The question is which of 14 crystals of three elements has a Young's modulus of 196 GPa, within 6 GPa. The Young's modulus was calculated for one candidate at a time, with rigid-ion Morse in LAMMPS.

The table below gives the volume per atom of the candidates, taken from earlier calculations.

| candidate | volume per atom (Å³) |
|---|---|
| Mg2SnO4 (Imma) | 11.63 |
| Zn2CoO3 (Imm2) | 11.77 |
| MgZnO2 (P4/nmm) | 9.29 |
| CaZn5O6 (R3) | 12.41 |
| MgZn4O5 (I-4m2) | 11.75 |
| MgSiO3 (R3c) | 8.90 |
| Sr3Ca2O5 (C2/m) | 15.57 |
| ZnCoO2 (P-4m2) | 11.83 |
| CaZn5O6 (P31m) | 12.52 |
| Mg2SnO4 (Pbam) | 11.17 |
| MgTiO3 (C2/m) | 11.41 |
| SiGeO4 (F-43m) | 18.86 |
| Mg3ZnO4 (P3m1) | 11.95 |
| SnSiO4 (F-43m) | 22.53 |

Earlier results for crystals of three elements show that those with a larger volume per atom mostly have a lower Young's modulus, and this is used to guide the choice of candidates.

The first candidate is MgTiO3, with a calculated Young's modulus of 103 GPa. The value is too low. Moving to a smaller volume per atom, the next candidate was MgSiO3, with 8.90 Å³, and it gave 244 GPa. A linear estimate from the last two results points to a volume per atom near 9.75 Å³. The closest remaining candidate is MgZnO2, at 9.29 Å³, which gives 266 GPa. For MgZnO2, the outcome departed from the target instead of approaching it, indicating that the volume per atom is only a rough guide. Since the result is above the target, I chose a crystal with a larger volume per atom, namely Mg2SnO4 (Pbam) (11.17 Å³), which gave 193 GPa. This crystal is accordingly the one that was being looked for, and no further candidates need to be examined.